At what isotropic strain does the volume per atom of AlN (zinc blende) come to 9.3 Å³, within 0.1 Å³? I answered this with LDA calculations in the unnamed code. The calculations were limited to the settings -3, -1.5, -0.5, 0, +0.5, +1, +1.5, +2, +2.5 and +3 %. Any answer therefore refers to one of these values rather than to a point in between.

Starting at 0 % gives a value of 10.2 Å³. It is known that a stretched lattice has more volume per atom. As the result up to this point was too high, this pointed towards -3 %, which gave 9.3 Å³. The result is within the tolerance of the target, so the search finished after two runs.